The goal is an electron affinity of 3.841 eV, within 0.100 eV. The candidates are 14 films with (001) faces. We calculate them one after the other with PBE, using GPAW. Earlier calculations give the band gap of each candidate. The table lists them.

| candidate | crystal structure | film | band gap (eV) |
|---|---|---|---|
| Si2Ge(001) | C2/c | 9.7 Å, H-capped | 0.83 |
| TlI(001) | rock salt | 14.2 Å | 2.56 |
| ZrTiO4(001) | P2/c | 5.2 Å | 3.03 |
| CsAlBr4(001) | Pnma | 10.3 Å | 4.30 |
| CdAs(001) | Pbca | 8.2 Å | 0.67 |
| BaSrS2(001) | – | 12 Å, Ba at the surface | 2.20 |
| Na3HF2(001) | C2/m | 19.0 Å | 3.84 |
| NaVO3(001) | C2/c | 5.6 Å | 3.13 |
| Sn(001) | diamond | 11.6 Å, H-capped | 0.31 |
| GeSn(001) | Pmma | 6.3 Å, H-capped | 0.59 |
| CsBSe3(001) | P2_1/c | 6.1 Å | 1.55 |
| InAs(001) | Pa-3 | 3.8 Å | 1.70 |
| NaF(001) | rock salt | 9.4 Å | 5.63 |
| GeSnO4(001) | I4_1/a | 8.2 Å | 1.10 |

We use a trend from earlier results. In films with (001) faces, a larger band gap usually comes with a smaller electron affinity.

Candidate 1 is Si2Ge(001). We get an electron affinity of 3.718 eV. The value is below the target. So the next crystal should have a smaller band gap. CdAs(001) has 0.67 eV, and it gives 3.876 eV. So this crystal is the one we wanted. We stop.